For Al5GaAs6 (Pmm2), the density should reach 4.39 g/cm³, give or take 0.02 g/cm³. The setting varied is the share of As replaced by Sb, and each run uses PET-MAD-S 1.6 in UPET 0.3.1. Runs are available only at the following settings: 0, 33.3, 66.7, 83.3 and 100 %.

Starting at 33.3 %, the calculation gives 4.15 g/cm³. Since the result lies below the target and one run says nothing about the trend, a second run is made at 83.3 %. It yields 4.35 g/cm³. A straight line through the last two runs reaches the target at about 93 %. The nearest available setting is 100 %, which gives 4.39 g/cm³. The result lies within the tolerance, and the search is finished.